# A worked example: screening crystals of space group P6_3/m by transverse speed of sound

Here we search among 9 crystals of space group P6_3/m for a transverse speed of sound of 6.064 km/s. A result within 0.070 km/s counts as a match. We calculate the candidates one after another with PBEsol in the unnamed code. Before we begin, it helps to look at the mean nearest-neighbour distance of each candidate. The values come from earlier calculations and are shown below.

| candidate | mean nearest-neighbour distance (Å) |
|---|---|
| BaMo3Te3 | 2.84 |
| Si3N4 | 1.74 |
| Ti4Al3 | 2.70 |
| Si3As3N | 2.01 |
| Ge3N4 | 1.84 |
| Nb3Se4 | 2.59 |
| Sn3N4 | 2.03 |
| Nb3Te4 | 2.79 |
| Nb3S4 | 2.46 |

When we choose among the candidates, a pattern from earlier results helps. In crystals of space group P6_3/m, those with a larger mean nearest-neighbour distance mostly have a lower transverse speed of sound. We start with Si3As3N, whose transverse speed of sound comes out as 2.910 km/s. Since the value is too low, a crystal with a smaller mean nearest-neighbour distance is chosen next. This is Si3N4, with 1.74 Å, and it gives 6.089 km/s. Because this result is within the tolerance, this crystal is the one we were looking for.